You wanted to know which of the 10 crystals with the zinc-blende structure has a heat capacity at 300 K of 19.92 J/(K·mol of atoms), within 0.20 J/(K·mol of atoms). Since the heat capacity at 300 K has to be calculated for one candidate at a time, I ran them one after another with PET-OMAD-S in UPET. The mean atomic mass was known beforehand for all candidates, and I have listed it in the table below.

| candidate | mean atomic mass (u) |
|---|---|
| InN | 64.4 |
| InAs | 94.9 |
| InP | 72.9 |
| GaAs | 72.3 |
| GeC | 42.3 |
| GeSn | 95.7 |
| SiSn | 73.4 |
| BeSe | 44.0 |
| BSb | 66.3 |
| InSb | 118.3 |

Among crystals with the zinc-blende structure, a higher mean atomic mass has mostly gone with a higher heat capacity at 300 K in earlier results, which helped decide which candidate to try. To begin with I took InSb, which gave 24.17 J/(K·mol of atoms). To bring the value down, the next candidate needed a lower mean atomic mass, so I took SiSn (73.4 u), which gave 22.50 J/(K·mol of atoms). That is too high, so next I took a crystal with a lower mean atomic mass: BeSe, whose mean atomic mass is 44.0 u. It gave 19.84 J/(K·mol of atoms). This is therefore the crystal the search was meant to find, reached after three runs.